I looked for a crystal among 11 films with (100) faces that contain oxygen whose ionisation energy is 3.70 eV to within 0.10 eV, computing one at a time with r2SCAN+D3(BJ)-ATM in the unnamed plane-wave code.

Earlier calculations give the mean nearest-neighbour distance of each candidate:

```
candidate	crystal structure	film	mean nearest-neighbour distance (Å)
Li2MgZrO4(100)	I-4m2	4.2 Å	2.0478
HfO2(100)	P4_2/nmc	3.6 Å	1.9820
ZnAlNO(100)	Pca2_1	8.2 Å	1.8118
SrTiO3(100)	I4/mcm	8.3 Å	1.9949
Sr2ZnCu2S2O2(100)	I4/mmm	6.0 Å	2.2396
SrCaTi2O6(100)	–	8 Å, O at the surface	1.9890
Al2O3(100)	C2/m	5.8 Å	1.7800
SiGeO4(100)	Cmmm	9.2 Å	1.7615
Sr3Ca3Ti6S4O14(100)	–	8 Å, S at the surface	2.0681
Mg4Zn3O7(100)	C2/m	9.5 Å	2.0269
Ba2ZrO4(100)	I4/mmm	6.3 Å	2.2330
```

Earlier results for films with (100) faces that contain oxygen show that a larger mean nearest-neighbour distance mostly goes with a lower ionisation energy, which guides the choice here. Li2MgZrO4(100) goes first and gives an ionisation energy of 5.52 eV. Above the target. A larger mean nearest-neighbour distance is tried with Sr2ZnCu2S2O2(100) (2.2396 Å), which gives 3.77 eV. So this one matches 3.70 eV, and the search ends here.